This search looks for the pressure at which the lattice parameter c of Al2GaSb2As (Imm2) equals 5.8557 Å, to within 0.0080 Å. All runs are done with PBEsol in VASP. The search is limited to the settings 0, 1.5, 3, 4.5 and 6 GPa, since runs are possible there and nowhere else.

The first setting is 0 GPa, and it gives 5.9827 Å.

The current result is too high, and pressure usually shortens the lattice parameters. The search therefore continues with 3 GPa, which gives 5.8920 Å.

Drawing a straight line through the last two results puts the target near 4.2 GPa. The next run is at 4.5 GPa, the nearest setting available, and gives 5.8531 Å.

That lies within the tolerance around the target of 5.8557 Å. The search stops here.